**Volume per atom of RuAs2 (Pnnm) as a function of pressure**

Task: find the pressure at which RuAs2 (Pnnm) has a volume per atom of 16.701 Å³, give or take 0.060 Å³. Each run uses MACE-MPA-0 in MACE. We can only run the calculations at 0, 4, 8 and 16 GPa.

Run one, at 0 GPa, returns 17.097 Å³.

The current value is too high. It is known that pressure lowers the volume per atom. This points towards 4 GPa, which gives 16.697 Å³.

That is close enough to 16.701 Å³. The search stops after two runs.